The aim is to find the biaxial strain in its plane at which GeBi2Te4 (single layer) has an electron affinity of 4.32 eV, to within 0.02 eV. The runs use r2SCAN in the unnamed plane-wave code. Keep in mind that runs are restricted to 0, +1, +2 and +3 %.

At 0 %, the result is 4.13 eV.
Too low on the first run, at the edge of the range. Only one direction is left to search. With +2 %, the result is 4.43 eV.
Drawing a straight line through the last two results gives roughly +1.3 %. The nearest setting we can use is +1 %, and it gives 4.31 eV.
That is within the tolerance, so the search stops here.